There are 14 crystals of three elements to choose from, and the one wanted has a longitudinal speed of sound of 8.6 km/s, to within 0.1 km/s. Its longitudinal speed of sound is found by calculations with revPBE+D3(BJ) in CP2K, done for one candidate after another.

Before the search starts, the mean atomic mass of each candidate is known. The values are given below.

\begin{tabular}{lrr}
\hline
candidate & structure & mean atomic mass (u) \\
\hline
B3SbP2 & Imm2 & 36.02 \\
ZnGeP2 & I-42d & 49.99 \\
CsPbBr3 & cubic perovskite & 115.96 \\
Cd2SeS & P-4m2 & 83.96 \\
Al3As2P & P3m1 & 43.63 \\
Al2AsP & R3m & 39.96 \\
ZnSnP2 & I-42d & 61.51 \\
AlIn2As3 & P3m1 & 80.23 \\
AlIn2Sb3 & P3m1 & 103.65 \\
InAlSb2 & P-4m2 & 96.33 \\
Cd2TeSe & P-4m2 & 107.85 \\
Cd5TeSe4 & I-4m2 & 100.55 \\
AlBSb2 & P-4m2 & 70.33 \\
AgTeSe2 & I4/mmm & 98.35 \\
\hline
\end{tabular}

Among crystals of three elements, the longitudinal speed of sound has mostly been found to decrease as the mean atomic mass becomes higher in earlier results, so this helped decide which candidate to try next. The first candidate is CsPbBr3, and its longitudinal speed of sound comes out as 2.7 km/s. Since the result is below the target, a crystal with a lower mean atomic mass is chosen next. This is B3SbP2, whose mean atomic mass is 36.02 u, and it gives 8.6 km/s. This matches the target of 8.6 km/s within the tolerance, so the search among the crystals ends here.